At what biaxial strain in the (100) plane does the minimum direct gap of TiWO5 (Pmn2_1) reach 1.74 eV, to within 0.03 eV? This question is addressed here by calculations with PBE in VASP 6.6.1. The set of settings at which calculations were possible is limited to -1.5, -0.75, 0, +0.75 and +1.5 %.

The first calculation, at 0 %, gives 1.63 eV.
This value is too low. Since a single run does not indicate in which direction to proceed, a second calculation is made at +0.75 %, which yields 1.76 eV.
Since this agrees with the target of 1.74 eV to within the tolerance, the search concludes after two runs.